The task here is to pick out, from 11 crystals that contain caesium, one with a minimum direct gap of 3.399 eV to within 0.200 eV. The minimum direct gap is calculated one crystal after another, using r2SCAN in VASP. From earlier calculations, the formation energy of each candidate is already known:

| candidate | formation energy (eV/atom) |
|---|---|
| CsYBr2Cl2 (R3m) | −2.31 |
| CsZnSb (P-6m2) | −0.51 |
| Cs2K3LiTeO2 (P-4m2) | −1.27 |
| CsKH2F4 (I422) | −2.40 |
| CsKCdSe2 (P-4m2) | −0.80 |
| Cs2PbCl6 (Fm-3m) | −1.60 |
| Cs3BiBr6 (Fm-3m) | −1.66 |
| Cs2AuSbCl6 (Fm-3m) | −1.37 |
| CsAlC2O6 (R-3) | −2.11 |
| CsCdP (P4/nmm) | −0.46 |
| Cs2RbBiF6 (Fm-3m) | −2.84 |

Earlier results for crystals that contain caesium show that those with a higher formation energy mostly have a smaller minimum direct gap. That guides which candidate to try.

The first run is for CsKCdSe2: 1.521 eV.

Too low. Going to a lower formation energy, I picked Cs2AuSbCl6 (−1.37 eV/atom), which gives 1.652 eV.

The result is below the target, so the next candidate should have a lower formation energy. CsAlC2O6 has −2.11 eV/atom and comes out at 5.457 eV.

The last two results, joined by a straight line, point to a formation energy of about −1.71 eV/atom. Among the candidates left, Cs3BiBr6 is nearest, with −1.66 eV/atom, and gives 3.850 eV.

A linear estimate from the two most recent results suggests a formation energy of approximately −1.53 eV/atom. The nearest remaining candidate is Cs2PbCl6, with −1.60 eV/atom, which yields 1.714 eV.

Nothing found after five runs. The goal was 3.399 eV, and the results point to a formation energy somewhere between −1.66 eV/atom and −1.60 eV/atom. No candidate left to try sits in that range. The nearest value came from Cs3BiBr6, with 3.850 eV.